This entry follows a search through 10 crystals that contain oxygen for a mean nearest-neighbour distance of 2.1182 Å, within 0.0100 Å. Each candidate is calculated in turn with PBEsol, using VASP.

The mean atomic mass is already known for every candidate and is listed below.

```
candidate   structure  mean atomic mass (u)
Ga2O3            C2/c                 37.49
CdCu3O4          P3m1                 45.88
ZrNiO3            R3c                 39.58
KScAg4O4        I-4m2                 57.95
Zr3Ti2O10        C2/m                 35.29
ZrHfGe2O6      P4/mmm                 51.10
Ba3ZrTi2O9       Pmm2                 49.53
Ca3ZrTi2O9     P4/mmm                 30.08
LaH3O3           P6_3                 27.13
SrCaScReO6      F-43m                 45.49
```

Earlier results for crystals that contain oxygen show that those with a higher mean atomic mass mostly have a larger mean nearest-neighbour distance. This helps decide which candidate to try next.

The search begins with Ga2O3, at 1.8624 Å.

Too low. We move to a higher mean atomic mass and try CdCu3O4 (45.88 u), which gives 1.9561 Å.

Since that is too low, we pick ZrHfGe2O6, whose mean atomic mass is higher at 51.10 u. Its result is 2.1997 Å.

A straight line through the last two results puts the target at a mean atomic mass of about 49.35 u. Of the crystals left, Ba3ZrTi2O9 comes nearest (49.53 u) and gives 2.1132 Å.

So this is the crystal we were looking for.